For KTaS3 (R3m), I want to know at which pressure the lattice parameter c equals 8.3787 Å to within 0.0200 Å. I run GPAW with r2SCAN at a series of settings to find out. For this question I am limited to the settings 0, 2, 4, 6 and 8 GPa, and I cannot place runs between them.

My first calculation was at 0 GPa. The result is 8.5953 Å. The value so far was too high. Since pressure usually shortens the lattice parameters, I moved to 2 GPa, on the side this points to, and obtained 8.4744 Å. From a straight line through the two most recent points, the target should be near 3.6 GPa. Running at 4 GPa, the closest available setting, gives 8.3804 Å. This is within the tolerance, so I stopped the search after three runs.